The aim is to find the biaxial strain in the (0001) plane that gives ScAl2InAs4 (P3m1) a mean nearest-neighbour distance of 2.5049 Å, to within 0.0009 Å. We run calculations with LDA in VASP to find it. Only the following settings are possible for the runs: -1.5, -0.75, 0, +0.75 and +1.5 %.

The first result, at 0 %, is 2.5002 Å. The value so far is too low. We know that stretching a crystal usually moves its atoms apart. So the next run used +1.5 %. It gave 2.5093 Å. Fitting a straight line to the last two runs, we expect the target at about +0.77 %. We run at +0.75 %, as close as we can get. The result is 2.5048 Å. This is within the tolerance of the target, so the search ends.